# GaInSeS (P3m1): setting the strain normal to the plane by biaxial strain in the (0001) plane

The task is to find the biaxial strain in the (0001) plane at which the strain normal to the plane of GaInSeS (P3m1) reaches -0.8 %, within 0.2 %. We answer this with PBE+D3(BJ) calculations in Quantum ESPRESSO. Runs can only be done at the following settings: -2.4, -1.2, +1.2 and +2.4 %.

Our starting point is -1.2 %, with a result of 0.8 %. The result so far is too high. Since a crystal that is stretched in a plane usually gets thinner across it, the next run uses +2.4 %, which gives -1.7 %. The linear estimate from the last two runs is about +1.1 %. At +1.2 %, the nearest available setting, we get -0.8 %. This is within the tolerance of the target, so the search stops here.

All runs from this page are collected below, in the order in which they were done.

```json
[
  {"strain (%)": -1.2, "normal strain (%)": 0.8},
  {"strain (%)": 2.4, "normal strain (%)": -1.7},
  {"strain (%)": 1.2, "normal strain (%)": -0.8}
]
```